## Search among crystals of space group P4mm for a crystal with the wanted density

Candidates come from a set of 11 crystals of space group P4mm, and PBE calculations in GPAW give the density of each in turn until one reaches 6.8 g/cm³, within 0.1 g/cm³. The table below lists the known mean atomic mass for every candidate.

| candidate | mean atomic mass (u) |
|---|---|
| PbZrO3 | 69.28 |
| CeTi2Sn2Sb | 99.17 |
| Al2CuRh | 55.10 |
| SrPd2AsP | 81.27 |
| CeYCu4Si2Ge2 | 68.46 |
| LiNbO3 | 29.57 |
| SrCaMn2Bi4 | 134.19 |
| Ta2Mo2Si7Ge | 68.59 |
| Sr2TiSnO6 | 43.78 |
| SrHfCu2Sb4 | 110.03 |
| CoNi2PtSi8 | 49.67 |

Earlier results for crystals of space group P4mm show that those with a higher mean atomic mass mostly have a higher density. This guides the choice of the next candidate. First, we calculate SrCaMn2Bi4 and obtain 7.7 g/cm³. Since the value is too high, the next choice is SrHfCu2Sb4, with a lower mean atomic mass of 110.03 u. The calculation returns 7.8 g/cm³. With SrHfCu2Sb4, the result moves the wrong way despite the rule of thumb. Other factors besides the mean atomic mass matter, and the search goes on. Since the value is too high, the next choice is SrPd2AsP, with a lower mean atomic mass of 81.27 u. The calculation returns 6.9 g/cm³. With this result, the crystal matches the target, and the search finishes.